## Formation energy across crystals of space group P2_1 and the search for a target value

Among 9 crystals of space group P2_1, I looked for one with a formation energy of −0.535 eV/atom to within 0.100 eV/atom. The calculations were done with PBEsol in Quantum ESPRESSO, one candidate at a time.

For reference, these are the mean nearest-neighbour distances of the candidates, known from earlier calculations:

\begin{tabular}{lr}
\hline
candidate & mean nearest-neighbour distance (Å) \\
\hline
Fe2SiGe & 2.303 \\
ScTaO4 & 2.012 \\
TiSiO4 & 1.694 \\
HfVO4 & 1.938 \\
VMnSi2 & 2.311 \\
Cr2GaAs & 2.382 \\
ZrNbO4 & 2.064 \\
CrMoSi2 & 2.377 \\
Mg2SiGeN4 & 1.854 \\
\hline
\end{tabular}

The choice was guided by earlier results for crystals of space group P2_1, where those with a larger mean nearest-neighbour distance mostly had a higher formation energy.

The first candidate was TiSiO4, with a formation energy of −2.932 eV/atom. The result lies below the target. The next candidate was ZrNbO4, with a larger mean nearest-neighbour distance of 2.064 Å, and it gave −3.044 eV/atom. Here the rule of thumb failed: ZrNbO4 moved the result away from the target. Other things besides the mean nearest-neighbour distance play a part, and the search went on. Since the result is below the target, I moved to a larger mean nearest-neighbour distance and took Cr2GaAs (2.382 Å), which gave −0.039 eV/atom. A linear estimate from the last two results points to a mean nearest-neighbour distance of about 2.330 Å. I took VMnSi2, the nearest of those left with 2.311 Å, and got −0.514 eV/atom. That matches the target of −0.535 eV/atom within the tolerance, so this is the crystal I was looking for. It took four runs to find it.